# Locating a required maximum zone-centre phonon frequency without LO shift among crystals of space group P2/m

Aim: to find which of 13 crystals of space group P2/m has a maximum zone-centre phonon frequency without LO shift of 305.8 cm⁻¹, within 4.0 cm⁻¹. The maximum zone-centre phonon frequency without LO shift is calculated with PBE+D3(BJ) in the unnamed plane-wave code, one candidate at a time.

The table below lists the bulk modulus of each candidate, taken from earlier calculations.

<table>
<tr><th>candidate</th><th>bulk modulus (GPa)</th></tr>
<tr><td>As4Te3S3</td><td>42.3</td></tr>
<tr><td>In4Se3S3</td><td>36.6</td></tr>
<tr><td>TaSnS4</td><td>37.8</td></tr>
<tr><td>TiPtS4</td><td>44.6</td></tr>
<tr><td>TaPBr8</td><td>15.8</td></tr>
<tr><td>HfSnSe2S2</td><td>34.8</td></tr>
<tr><td>TaSnSe4</td><td>36.3</td></tr>
<tr><td>TiSnSe4</td><td>38.3</td></tr>
<tr><td>ZrPtSe2S2</td><td>38.8</td></tr>
<tr><td>VPtS4</td><td>53.8</td></tr>
<tr><td>TaAsBr8</td><td>15.8</td></tr>
<tr><td>TaBiBr8</td><td>14.6</td></tr>
<tr><td>Sb4Te3S3</td><td>36.5</td></tr>
</table>

The choice is guided by earlier results for crystals of space group P2/m: in most of them, a higher bulk modulus is accompanied by a higher maximum zone-centre phonon frequency without LO shift. TaAsBr8 is calculated first, giving a maximum zone-centre phonon frequency without LO shift of 246.7 cm⁻¹. Too low. Moving to a higher bulk modulus, the search takes HfSnSe2S2, whose bulk modulus is 34.8 GPa, and obtains 307.2 cm⁻¹. This crystal meets the target of 305.8 cm⁻¹, which concludes the search after two runs.